This memo sets out a search among 10 crystals that contain zinc for a band gap of 2.1 eV within 0.1 eV, calculating one candidate at a time with PBE+D3 in CP2K. The table below lists the formation energy of every candidate, as obtained in earlier calculations.

| candidate | structure | formation energy (eV/atom) |
|---|---|---|
| Ba3Zn3P2TeO14 | P321 | -2.18 |
| ZnSnO3 | C2/m | -1.46 |
| ZnCd3SeS3 | Amm2 | -0.73 |
| Ba3Zn3As2TeO14 | P321 | -1.80 |
| Zn3CdSeS3 | Amm2 | -0.80 |
| Zn2Au | antifluorite | -0.15 |
| Zn2CdSnO4 | P4mm | -0.95 |
| Zn3Bi2S2Cl8 | C2/m | -0.97 |
| ZnHg2Te3 | I-4m2 | -0.31 |
| CsRbCaZnBr6 | F-43m | -1.88 |

In crystals that contain zinc, earlier calculations show the band gap tending to be smaller when the formation energy is higher. Candidates are chosen with this in mind.

First candidate: ZnHg2Te3, giving a band gap of 0.0 eV. Next comes Ba3Zn3As2TeO14, chosen for its lower formation energy of -1.80 eV/atom because the last result was too low, and it yields 2.1 eV. The result lies within tolerance of the target of 2.1 eV, so the search closes with this crystal.